Which of 15 crystals of space group P4/mmm has a maximum zone-centre phonon frequency without LO shift of 485.6 cm⁻¹, within 20.0 cm⁻¹? Candidates are calculated one at a time with MACE-MPA-0 in MACE 0.3.16.

The mean atomic mass is available for all candidates and appears in the following table.

| candidate | mean atomic mass (u) |
|---|---|
| Hf2ZnSi | 113 |
| ZrZn4Sb2As2 | 83 |
| CsNaNb2O6 | 44 |
| FeNi6Sn | 66 |
| NbV3C4 | 37 |
| TiIn2MoO6 | 47 |
| TaMoC2 | 75 |
| YScP2 | 49 |
| Sr3HfSn2O9 | 55 |
| NaScNb2O6 | 35 |
| HfNiSi2 | 73 |
| Co2RhW | 101 |
| Cd2Sn2Te3Se | 116 |
| Ta2NbRu3 | 126 |
| Li5TiAs2N | 27 |

Among crystals of space group P4/mmm, a higher mean atomic mass mostly goes with a lower maximum zone-centre phonon frequency without LO shift. This is known from earlier results. We use it to choose the next candidate.

Starting with HfNiSi2, the result is 325.9 cm⁻¹.

This result is too low, so the next candidate should have a lower mean atomic mass. It is YScP2, with a mean atomic mass of 49 u, and gives 324.6 cm⁻¹.

The rule of thumb fails for YScP2, whose result moved away from the target. The mean atomic mass does not account for everything. Since the value is too low, Li5TiAs2N is taken next for its lower mean atomic mass of 27 u. The result is 587.2 cm⁻¹.

The result is above the target. A higher mean atomic mass is chosen next: NbV3C4, with 37 u, which gives 657.4 cm⁻¹.

The value for NbV3C4 went the wrong way. This shows that the mean atomic mass is not the only factor. Since the value is too high, TiIn2MoO6 is taken next for its higher mean atomic mass of 47 u. The result is 491.8 cm⁻¹.

The search ends with TiIn2MoO6, whose value of 491.8 cm⁻¹ meets the target. This required five runs.